Goal: a volume per atom of 15.652 Å³ for W2Mo5 (C2/m), within 0.020 Å³, by adjusting the pressure. Calculations: r2SCAN, VASP. I have 0, 2.5, 5 and 7.5 GPa to choose from when setting up runs, and nothing in between.

The first run, at 0 GPa, gives 15.777 Å³. The result so far is too high. Since pressure lowers the volume per atom, I moved to 2.5 GPa, which gives 15.642 Å³. This meets the target of 15.652 Å³ within the tolerance, and I stopped after two runs.